Calculations with r2SCAN, performed in GPAW 26.7.0, were used to establish at which strain along [111] under uniaxial stress the minimum direct gap of Li3Sb (Fm-3m) came to 2.848 eV within a tolerance of 0.005 eV. No settings other than -1, -0.5, 0, +0.5 and +1 % could be used for the runs.

At 0 %, the initial calculation yielded 2.948 eV.

Being too high, the result called for a second run, since one run alone did not indicate the direction. At +1 %, the value was 2.850 eV. The value was within the tolerance, so the search concluded after two runs.